### Which of the crystals of space group Pmm2 has the wanted transverse speed of sound

Which of 12 crystals of space group Pmm2 has a transverse speed of sound of 2.781 km/s, within 0.100 km/s? The transverse speed of sound is calculated for one candidate at a time with PBEsol in VASP 6.6.1.

The mean atomic mass is available for all candidates before the search. The list follows.

```json
[
  {"candidate": "GaInBiAs", "mean atomic mass (u)": 117.11},
  {"candidate": "HfTi2VN4", "mean atomic mass (u)": 47.65},
  {"candidate": "Al2GaBAs4", "mean atomic mass (u)": 54.27},
  {"candidate": "BaSrZrTiO6", "mean atomic mass (u)": 46.00},
  {"candidate": "NiCu2Pt", "mean atomic mass (u)": 95.22},
  {"candidate": "CdHgTeSe", "mean atomic mass (u)": 129.89},
  {"candidate": "TiAl3", "mean atomic mass (u)": 32.20},
  {"candidate": "B3AsP2", "mean atomic mass (u)": 28.22},
  {"candidate": "TlCuSeS", "mean atomic mass (u)": 94.74},
  {"candidate": "InAgTeSe", "mean atomic mass (u)": 107.32},
  {"candidate": "Al4SbAs3", "mean atomic mass (u)": 56.81},
  {"candidate": "GaB3SbAs3", "mean atomic mass (u)": 56.08}
]
```

The choice is guided by earlier results for crystals of space group Pmm2. In these, a higher mean atomic mass mostly comes with a lower transverse speed of sound.

The search starts with InAgTeSe. The result is 1.533 km/s. The result is below the target. The next candidate should have a lower mean atomic mass. TlCuSeS, at 94.74 u, gives 1.713 km/s. This is too low. A crystal with a lower mean atomic mass is next: GaB3SbAs3, with 56.08 u. It gives 3.833 km/s. This is too high. A crystal with a higher mean atomic mass is next: Al4SbAs3, with 56.81 u. It gives 3.057 km/s. Search closed without a match after four runs. The results so far and the search rule put the wanted mean atomic mass between 56.81 u and 94.74 u. No untried candidate has a mean atomic mass in that interval. The closest result was that of Al4SbAs3, at 3.057 km/s.